Of 11 crystals that contain platinum, which reaches a mean nearest-neighbour distance of 2.4029 Å, within 0.0300 Å? Calculations with CHGNet 0.3.0 in the chgnet package answer this, one candidate at a time.

The mean atomic mass of each candidate is already known:

```
candidate           mean atomic mass (u)
CdPt (R-3m)                       153.75
Cu3Pt (Cu3Au type)                 96.43
PtSi (Pnma)                       111.58
CrFePdPt (Pmm2)                   102.34
VPt3 (Cu3Au type)                 159.05
NiPt3 (Cu3Au type)                160.98
Al3NiPt (P3m1)                     66.94
BaPt5 (P6/mmm)                    185.46
CoPtB2 (I-4m2)                     68.91
CoCu3Pt4O8 (R-3m)                  72.37
Al3Pt2 (P-3m1)                     94.22
```

Earlier results for crystals that contain platinum show that a higher mean atomic mass mostly goes with a larger mean nearest-neighbour distance. This guides the choice of candidates.

BaPt5 is calculated first and gives 2.8053 Å. This is too high, so the next candidate has a lower mean atomic mass: PtSi, with 111.58 u. It gives 2.4197 Å. The result is within the tolerance. This crystal is the one sought, found after two runs.